This search asks which of 14 single layers reaches an electron affinity of 4.08 eV, with a tolerance of 0.05 eV. The calculations use PBE+D3 in SIESTA 5.4.2 and treat the candidates one by one. It is important to know that the atomic positions and cell shapes came from an earlier relaxation with PBE+D3(BJ). The band gap of each candidate is already known from earlier calculations, and the table below lists it.

```
candidate    band gap (eV)
Ga5In3Se8              1.9
InS                    2.0
MgSbSe3                1.1
Bi4Sb2Te9              0.9
BiSb3Te6               0.9
InSe                   1.8
Ga3In3Se4S2            1.9
MgSn2O3                2.5
Bi4AsTe4Cl             0.3
GaSe                   2.2
Bi2Te3                 1.1
Bi5SbTe8Se             0.9
InTe                   1.7
GeSnSe4                0.3
```

Earlier results for single layers show that those with a larger band gap mostly have a smaller electron affinity, and we can use this to guide our choice.

We begin with Bi5SbTe8Se, whose electron affinity comes out as 4.31 eV.

To bring the value down toward the target, we pick a crystal with a larger band gap, namely MgSbSe3 with 1.1 eV. It yields 4.90 eV.

For MgSbSe3 the rule of thumb fails, since the value moved away from the target. We keep in mind that the band gap is not all that counts and continue. Since the result is too high, the next candidate should have a larger band gap. Ga3In3Se4S2, at 1.9 eV, gives 4.04 eV.

Since this result falls within the tolerance, we have found the crystal that matches 4.08 eV, after three runs.